### Tuning the minimum direct gap of Al2Ga3AsP4 (Cm) by strain along [001] under uniaxial stress

We want to find the strain along [001] under uniaxial stress at which the minimum direct gap of Al2Ga3AsP4 (Cm) reaches 1.689 eV, within 0.007 eV. To answer this, we run calculations with PBEsol in VASP. The calculations are possible at 0, +1, +2 and +3 % and at no other setting.

At 0 %, our first run yields 1.748 eV.

I start at one end of the range, and the result is too high. This leaves settings on one side only. With +2 %, the value becomes 1.688 eV. This lies within the tolerance of the target, so the search ends after two runs.